Which of these 10 crystals that contain selenium reaches a density of 5.5 g/cm³? A miss of up to 0.2 g/cm³ is allowed. We compute the density of one candidate after another, using PBE in SIESTA 5.4.2. For each candidate we already have the mean atomic mass:

| candidate | mean atomic mass (u) |
|---|---|
| HfTa2PbSe8 (Cm) | 115 |
| Zn4Te3Se (R3m) | 90 |
| HgPd2Se3 (P-3m1) | 108 |
| HgSe (P3_121) | 140 |
| AlGaIn2Se6 (R3) | 80 |
| Sc2GeSe4 (I-4m2) | 68 |
| SrZnTeSe (R3m) | 90 |
| Zn2SeS (F-43m) | 60 |
| MgSe (wurtzite) | 52 |
| Hf4TeSe2S5 (Cm) | 97 |

Earlier work on crystals that contain selenium helps here. In those crystals, the density mostly rises as the mean atomic mass rises. So we pick candidates accordingly. The first candidate is HgPd2Se3. Its density comes out at 8.4 g/cm³. This is above the target. Next comes Sc2GeSe4, whose mean atomic mass is lower: 68 u. It gives 4.7 g/cm³. The last two results, joined by a straight line, point to a mean atomic mass of roughly 77 u. Next: AlGaIn2Se6 (80 u), result 5.4 g/cm³. That matches 5.5 g/cm³. The search ends after three runs.